Which of 15 crystals of space group R32 has a band gap of 3.668 eV, within 0.100 eV? The band gap is calculated for one candidate at a time with PBEsol in VASP.

For each candidate, the formation energy has already been calculated. These values are as follows.

```
candidate    formation energy (eV/atom)
LaFe3B4O12                      -2.1470
ScGa3O6                         -2.3504
LiAgBi2O6                       -0.9450
LaLuSc2O6                       -3.5442
SrTiFe2O6                       -2.0361
Mg6P3BrCl2                      -0.8859
GaInSe3                         -0.4291
W3PN2                           -0.0969
LiP2HO6                         -1.6297
HfCdO3                          -2.5715
Ba2SrPt3Sb3                     -0.9235
Na2SbNO6                        -1.0277
CdSiO3                          -1.9242
SnSiO3                          -1.7689
TiAl5                           -0.1999
```

Earlier results for crystals of space group R32 show that those with a higher formation energy mostly have a smaller band gap. This relation guides the choice of the next candidate.

The first result, for LiAgBi2O6, is 0.000 eV.

The last value being too low, LaLuSc2O6 follows, with a lower formation energy of -3.5442 eV/atom. It returns 3.735 eV.

This candidate satisfies the target within the tolerance, which completes the search after two runs.